## Setting the mean nearest-neighbour distance of GeSb (rock salt) by varying the biaxial strain in the (001) plane

The question is which biaxial strain in the (001) plane gives GeSb (rock salt) a mean nearest-neighbour distance of 2.905 Å, with a tolerance of 0.001 Å. PBE calculations in Quantum ESPRESSO 7.5 settle it. Runs are restricted to 0, +1, +2 and +3 %, and the search is confined to these settings.

The first run, at +3 %, gives 2.888 Å.

The opening run, at the extreme setting, gave a value below the target. That leaves settings on a single side, and +1 % came next, with a result of 2.905 Å. The target is met at +1 %, with 2.905 Å. That took two runs.